Target for HfO2 (P4_2/nmc): a gap between filled and empty levels of 0.778 eV, within 0.200 eV. I vary the share of Hf replaced by Fe and calculate each setting with PBEsol in the unnamed code. My calculations are restricted to 0, 6.25, 12.5 and 25 %, so the answer has to come from those runs.

The first setting I try is 25 %. Result: 0.423 eV. With the first run at an end of the range and its value too low, only settings on one side remain. I tried 6.25 % and got 0.896 eV. The result matches the target of 0.778 eV closely enough, so I end the search.